Density of Al2SbP (P-4m2) as a function of strain along [100] under uniaxial stress

The aim is to find the strain along [100] under uniaxial stress at which Al2SbP (P-4m2) has a density of 3.508 g/cm³, within 0.004 g/cm³. Method: PBE+D3 in VASP 6.6.1. Calculations can be done at -2.4, -1.2, 0, +1.2 and +2.4 % and at no other setting.

First run: 0 %, result 3.467 g/cm³. The current value is too low. It is known that stretching a crystal usually lowers its density. This points to -1.2 %, and the run there gives 3.488 g/cm³.

A straight line through the two latest runs points to about -2.3 %. The run at -2.4 %, closest to it, gives 3.510 g/cm³. This meets the target of 3.508 g/cm³ within the tolerance, and the search ends after three runs.